For Sc3In2N5 (R-3m), the share of In replaced by Al giving a volume per atom of 11.0 Å³, within 0.1 Å³, is located through PET-MAD-S 1.6 calculations in UPET 0.3.1. The available settings are limited to 0, 25, 50, 75 and 100 %. No other values can be run.

The search begins at 0 %, with a result of 11.8 Å³. The first run already used a setting at the end of the range, and its value came out too high. That leaves only the settings on one side of it, so the next run uses 25 %. It gives 11.4 Å³. A linear estimate from the last two runs puts the target at about 50 %. The run at 50 %, the closest setting, gives 11.0 Å³. With this result inside the tolerance, the search ends. It took three runs.